### Finding the biaxial strain in the (0001) plane that gives WMoSe2S2 (P3m1) a desired effective hole mass

We next determine the biaxial strain in the (0001) plane that gives WMoSe2S2 (P3m1) an effective hole mass of 0.75 mₑ, within 0.01 mₑ, through a series of GLLB-SC calculations in GPAW 26.7.0. Before the calculations reported here, each structure was relaxed with PBE+D3(BJ). Runs are available at -1, -0.5, 0, +0.5 and +1 % and at no other settings.

Beginning at 0 %, we find 0.78 mₑ. This is too high. We needed a second point to see which direction helps and chose +0.5 %, which gives 0.75 mₑ. The result falls within the tolerance, so this setting is the one we keep.